This section searches for the biaxial strain in the (110) plane that gives Cd2TeSe (P-4m2) a density of 5.70 g/cm³, within 0.01 g/cm³, using r2SCAN in the unnamed plane-wave code. Calculations are available only at the following settings: -3.6, -2.4, -1.2 and 0 %.

Our first setting is 0 %. The result is 5.61 g/cm³.
So far the result is too low, and stretching a crystal usually lowers its density. The search therefore moves to -2.4 %, on the side that corrects this, and obtains 5.70 g/cm³.
That is close enough to 5.70 g/cm³ to fall within the tolerance, and the search stops after two runs.